Our aim is a crystal with a density of 3.10 g/cm³, within 0.20 g/cm³, among 11 crystals that contain sodium. We calculate candidates one after the other with PBE in CP2K 2026.2. Each candidate comes with a known mean atomic mass, listed below.

| candidate | structure | mean atomic mass (u) |
|---|---|---|
| Na2O | Pn-3m | 20.66 |
| Na2CaIN | P4/mmm | 45.39 |
| NaPb | CsCl type | 115.09 |
| Na2InAuP2 | P-4m2 | 69.95 |
| NaSnSb | P4/nmm | 87.82 |
| Na2HgSe2 | I4/mmm | 80.90 |
| NaLiCr2F8 | Immm | 23.83 |
| Na2NiO2 | I4/mmm | 27.33 |
| NaLi3Ge8N12 | Cm | 33.04 |
| Na2Pt4Se3S3 | Cm | 96.62 |
| Na2PtI6 | Fm-3m | 111.38 |

For crystals that contain sodium, earlier results show that the density mostly rises with the mean atomic mass, with a higher mean atomic mass giving a higher density. This steers the search. The first candidate is NaLi3Ge8N12, and its density comes out at 4.65 g/cm³. Too high. We therefore turn to NaLiCr2F8, whose mean atomic mass is lower at 23.83 u, and obtain 3.16 g/cm³. This crystal meets the criterion, and the search closes.